The minimum direct gap of ZnCdTeSe (P3m1) depends on the strain along [1-100] under uniaxial stress. We look for the strain along [1-100] under uniaxial stress that gives 0.984 eV, within 0.008 eV. For this we run r2SCAN+rVV10 calculations in VASP. The atomic positions and cells had already been relaxed with PBE. Only a fixed set of settings is available. These are -4.5, -3, -1.5 and 0 %.

At 0 %, the first run gives 1.092 eV. The first run used the setting at one end of the range, and its result was too high. Only settings on one side of it are left. The next run uses -3 %. It gives 0.987 eV. The tolerance is met. The search took two runs in total.